Using PBE in Quantum ESPRESSO 7.5, we look for the strain along [100] under uniaxial stress at which the minimum direct gap of Ga4InP5 (Imm2) equals 0.953 eV to within 0.010 eV. Only the settings 0, +1.5, +3 and +4.5 % can be computed, and the search is restricted to these values.

The first run, at 0 %, gives 1.183 eV. Because the first run already sat at the end of the range and came out too high, every remaining setting lies on one side of it. We therefore continued with +1.5 % and obtained 1.173 eV.

The last step went the right way but not far enough, so we go on to +3 %. It gives 1.062 eV. A linear estimate from the last two runs puts the target near +4.5 %. We run at +4.5 %, the closest setting available, and get 0.957 eV. With this result inside the tolerance, the search is complete. It took four runs in total.